Calculations with PET-OMAD-S in UPET locate the pressure that brings the mean nearest-neighbour distance of HfB2 (P6/mmm) to 1.9952 Å, within 0.0020 Å. The computed data cover only the settings 0, 4, 8, 12 and 16 GPa.

The first run, at 0 GPa, gives 2.0367 Å. With the current value too high, the search moves to 8 GPa, because pressure usually brings the atoms closer together. This setting gives 2.0143 Å. A linear estimate places the target at about 14.8 GPa. The run at the nearest setting, 16 GPa, yields 1.9953 Å. The result matches the target of 1.9952 Å within the tolerance, so the search ends after three runs.